The task was to find the share of Pd replaced by Pt that brought the volume per atom of Al3Pd4Ge (R3) to 14.61 Å³, within 0.02 Å³. Calculations were done with PBEsol in VASP. Runs were possible only at 0, 25, 50, 75 and 100 %.

We started at 0 %, which gave 14.43 Å³.

Because the first run, at an extreme setting, already gave a value that was too low, the search could only move in one direction. 25 % came next and gave 14.46 Å³.

The direction was right but the step too small, so we tried 50 %. This gave 14.52 Å³.

The change was in the right direction but too small, so we went on to 100 %, which gave 14.66 Å³.

Following a straight line through the previous two runs to about 82 %, we ran at the nearest setting, 75 %, and obtained 14.58 Å³.

The search ended without a match. 75 % and 100 % were adjacent settings whose results bracketed 14.61 Å³, yet both fell outside the tolerance. 75 % came closest with 14.58 Å³. Linear interpolation put the target at roughly 84 %.